### Finding the biaxial strain in the (100) plane that gives In8TeSe6S (Cm) a chosen strain normal to the plane

The question was at which biaxial strain in the (100) plane the strain normal to the plane of In8TeSe6S (Cm) reached -1.32 %, within 0.10 %. We answered it with PBE+D3(BJ) calculations in the unnamed plane-wave code. The available settings were -1.6, -0.8, +0.8 and +1.6 %. No others could be used.

The search began at -0.8 %, which gave 0.62 %. The current value was too high. The next step followed from the fact that a crystal that is stretched in a plane usually gets thinner across it. We chose +0.8 %. It gave -0.63 %. A linear estimate put the target at about +1.68 %. The next run used +1.6 %, the nearest setting. Result: -1.30 %. That fell within the tolerance. No further run was needed.